**How the biaxial strain in the (001) plane was adjusted to set the strain normal to the plane of Cu6Sn5 (C2/c)**

The task was to find the biaxial strain in the (001) plane that brought the strain normal to the plane of Cu6Sn5 (C2/c) to 2.254 %, within 0.400 %. Each run was an r2SCAN calculation done in the unnamed code. We could only run calculations at -3, -1.5, +1.5 and +3 %, so we limited the search to these settings.

We began with a run at +1.5 %, which gave -1.194 %. We were too low at this stage. Since a crystal that is stretched in a plane usually gets thinner across it, we moved to -1.5 %, on the side that should correct this. That run gave 1.364 %.

The last two runs defined a straight line, which met the target at about -2.5 %. We chose -3 % as the nearest setting, and it gave 3.202 %. The search finished with no match. Between the neighbouring settings -3 % and -1.5 % the result passed through the target of 2.254 %, but neither run came within the tolerance. The closer of the two was -1.5 %, which gave 1.364 %. A straight line through both results reached the target at about -2.2 %.